### Screening crystals of the Cu3Au type that contain cadmium for a chosen formation energy

The question is which of 8 crystals of the Cu3Au type that contain cadmium has a formation energy of -0.0597 eV/atom. A tolerance of 0.0090 eV/atom is allowed. Each candidate is calculated one at a time with MACE-MPA-0 in MACE 0.3.16.

Each candidate's volume per atom was calculated before. The values are listed here.

| candidate | volume per atom (Å³) |
|---|---|
| Cd3Pd | 19.30 |
| Mg3Cd | 22.06 |
| CdPt3 | 16.47 |
| CdPb3 | 29.68 |
| LiCd3 | 20.64 |
| Cd3Pb | 25.58 |
| Li3Cd | 18.40 |
| NbCd3 | 19.54 |

The choice rests on earlier results for crystals of the Cu3Au type that contain cadmium. There, a larger volume per atom mostly comes with a higher formation energy.

Cd3Pd is calculated first. Its formation energy is -0.2259 eV/atom. The value falls short of the target. We pick a larger volume per atom. Cd3Pb has 25.58 Å³ and yields 0.0505 eV/atom. Draw a straight line through the last two points. It meets the target near a volume per atom of 23.08 Å³. Mg3Cd is closest, at 22.06 Å³, and yields -0.0626 eV/atom. That is the crystal we wanted. The search took three runs.